**The minimum direct gap of crystals that contain indium: a targeted screening**

Among 12 crystals that contain indium, we seek one whose minimum direct gap equals 3.406 eV within 0.100 eV, evaluating the candidates one after another with SCAN in VASP 6.6.1. All structures had previously been relaxed with PBEsol, a different method from the one used for the properties.

The table below gives the known mean atomic mass of each candidate.

```
candidate           mean atomic mass (u)
AlGaInSb3 (Imm2)                      96
AlIn2Sb2As (I-4m2)                    96
ScInO3 (R3c)                          42
Al5In2Sb5P2 (Cm)                      74
GaIn3AsP3 (Pmm2)                      73
AlInSbAs (Pmm2)                       85
Al2GaIn2P5 (Cm)                       51
AlInS3 (R32)                          48
LaScIn2O6 (P-3m1)                     51
LaIn2AsO6 (P-3m1)                     54
Y3InN4 (I4/mmm)                       55
NaInSi2O6 (C2/c)                      29
```

Earlier results for crystals that contain indium show that those with a higher mean atomic mass mostly have a smaller minimum direct gap, and this guided the choice of candidates. We begin with AlIn2Sb2As, which gives 0.265 eV. The result is below the target, so AlInS3, with a lower mean atomic mass of 48 u, is calculated next and gives 2.362 eV. Since the result lies below the target, we turn to a crystal with a lower mean atomic mass, namely NaInSi2O6 (29 u), which yields 4.460 eV. From the last two results, a linear estimate suggests a mean atomic mass of about 39 u. Among the remaining crystals, ScInO3 (42 u) lies nearest and gives 3.397 eV. Its value matches the target of 3.406 eV within the tolerance, so this crystal is the one the search was looking for.